Objective: find the strain along [1-100] under uniaxial stress at which the volume per atom of HfMoPb2S4 (P-6m2) reaches 22.525 Å³ within 0.020 Å³. Each run is a rev-vdW-DF2 calculation in VASP. Runs are available only at the following settings: 0, +1.5, +3 and +4.5 %.

First run: setting +4.5 %, result 22.999 Å³. Because stretching a crystal usually gives it more volume, and the value obtained so far is too high, the search moves to +1.5 %. This run gives 22.677 Å³. A straight line through the two most recent results crosses the target at approximately +0.1 %. Calculated at 0 %: 22.524 Å³. This meets the target within the tolerance, which concludes the search.